## Searching among crystals of space group R-3m for a wanted density

Here we search 13 crystals of space group R-3m for one with a density of 4.20 g/cm³, with a tolerance of 0.20 g/cm³. Each step is a SevenNet-l3i5 calculation in SevenNet for a single candidate.

Each candidate's mean atomic mass is known in advance and appears in the table.

\begin{tabular}{lr}
\hline
candidate & mean atomic mass (u) \\
\hline
Al3Pt2 & 94.22 \\
TiSnO2 & 49.64 \\
Cu2H3IO3 & 33.89 \\
Nb2CoNiSi2 & 59.93 \\
Hf2Ga2InN5 & 68.13 \\
Sn2Te3Se & 116.53 \\
Ti5Al2C3 & 32.93 \\
NbCu & 78.23 \\
MgAg & 66.09 \\
InP & 72.90 \\
HfTiO4 & 48.39 \\
LiPd & 56.68 \\
K4ZnP2 & 40.53 \\
\hline
\end{tabular}

For crystals of space group R-3m, earlier results suggest that a higher mean atomic mass usually goes with a higher density. This helps us decide which candidate to try.

Starting with Cu2H3IO3, we get a density of 4.56 g/cm³. The result is above the target. Following the rule of thumb, we move to a lower mean atomic mass and choose Ti5Al2C3 (32.93 u), which gives 4.12 g/cm³. We are now close enough to the target of 4.20 g/cm³, and this crystal is the one we wanted.